At what biaxial strain in the (001) plane does the in-plane stress of Zr2TiPb3O9 (Pm) reach 1.6 GPa, within 0.3 GPa? We answer this with PBEsol calculations in Quantum ESPRESSO 7.5. Only a fixed set of settings can be run: -2, -1, +1 and +2 %.

We start at −1 %. The result is −1.2 GPa. With the value too low, we look to what we know: more stretching needs more tensile stress. This points to +1 %, which gives 1.6 GPa. This is close enough to the target of 1.6 GPa, and we stop after two runs.